Our goal is a crystal with a maximum zone-centre phonon frequency without LO shift of 708.32 cm⁻¹, within 20.00 cm⁻¹, chosen from 8 crystals of four elements. The calculations use MACE-MPA-0+D3(BJ) in MACE 0.3.16, and we run them for one candidate at a time.

Before we begin, it helps to look at the mean nearest-neighbour distance of each candidate. The values come from earlier calculations and are shown below.

| candidate | mean nearest-neighbour distance (Å) |
|---|---|
| GeSnSb4Te8 (Cm) | 2.980 |
| CuBiAsCl (R3m) | 2.443 |
| Ba2TiSnO6 (P4/mmm) | 2.174 |
| Y2Sc2AlN5 (C2/m) | 2.216 |
| Lu2TaNbO8 (P2) | 1.975 |
| Zr2HfSnO8 (I-4) | 2.047 |
| MgBeCd2Te4 (Cm) | 2.623 |
| NiPtRu2Ge4 (Pm) | 2.433 |

Among crystals of four elements, a larger mean nearest-neighbour distance mostly goes together with a lower maximum zone-centre phonon frequency without LO shift, as earlier results show. This gives us a useful hint for choosing the next candidate.

Our first choice is Ba2TiSnO6, and the calculation gives 668.18 cm⁻¹. Too low, so next comes Zr2HfSnO8 with a smaller mean nearest-neighbour distance of 2.047 Å, giving 699.84 cm⁻¹. That is within the tolerance, which means we have found the crystal we wanted.